**The volume per atom of HgPSe2 (R-3m) as a function of pressure**

The question for HgPSe2 (R-3m) is at which pressure its volume per atom reaches 21.775 Å³, within 0.030 Å³. We answer it with PBE calculations in GPAW 26.7.0. We cannot choose the setting freely, because runs are possible only at 0, 0.5, 1 and 1.5 GPa.

The first run, at 0 GPa, gives 22.308 Å³. Our current result is too high. We know from physics that pressure lowers the volume per atom. This points to 0.5 GPa as the next setting, and the calculation gives 22.119 Å³.

Drawing a straight line through the last two results, we expect the target near 1.41 GPa. We run the closest available setting, 1.5 GPa, and obtain 21.769 Å³. This is within the tolerance of the target, so the search ends here.